**Finding the pressure that gives Ta3NbRu4 (Pmmm) the wanted lattice parameter b**

Using r2SCAN in VASP, I search for the pressure at which the lattice parameter b of Ta3NbRu4 (Pmmm) equals 6.097 Å, within 0.002 Å. The settings at which I am able to carry out runs are 0, 1.5, 3 and 6 GPa.

I start with a run at 0 GPa and obtain 6.106 Å. My result is too high at this point. Since pressure usually shortens the lattice parameters, the next setting should be 3 GPa. It gives 6.086 Å. If I draw a straight line through the last two results, it meets the target near 1.3 GPa. I run the closest available setting, 1.5 GPa, and obtain 6.096 Å. That meets the tolerance, and the search is complete.